We wish to determine the biaxial strain in the (110) plane for which InAgS2 (I-42d) has a mean nearest-neighbour distance of 2.4802 Å, allowing a tolerance of 0.0010 Å. Each trial is a calculation with r2SCAN, carried out in the unnamed plane-wave code. Only the settings -3, -2, -1 and 0 % may be used for runs. Intermediate values are not accessible.

The calculation at 0 %, our starting point, gives 2.5006 Å. As the value found so far is too high and stretching a crystal usually moves its atoms apart, the search continues with −1 %. The result at this setting is 2.4930 Å. From a linear estimate based on the last two runs, the target should be reached at about −2.7 %. The run at −3 %, the nearest possible setting, gives 2.4803 Å. This value is close enough to 2.4802 Å, and the search is complete after three runs.